### Determination of the biaxial strain in the (001) plane that yields a target density in Hf3Ni2Si3 (Cmcm)

For Hf3Ni2Si3 (Cmcm), the biaxial strain in the (001) plane is sought at which the density comes to 10.35 g/cm³, with a tolerance of 0.01 g/cm³. The runs are LDA calculations performed in the unnamed code. Within the present scheme, calculations are possible exclusively at 0, +0.5, +1 and +1.5 %.

The search begins at 0 %, where the value is 10.56 g/cm³.

The current value is too high. It is known that stretching a crystal usually lowers its density. The search therefore moves to +0.5 %, which yields 10.49 g/cm³.

Linear estimation from the last two results places the target near +1.50 %. The closest setting available is +1.5 %, where the value is 10.35 g/cm³.

Since this is within the tolerance, the search terminates here, having required three runs.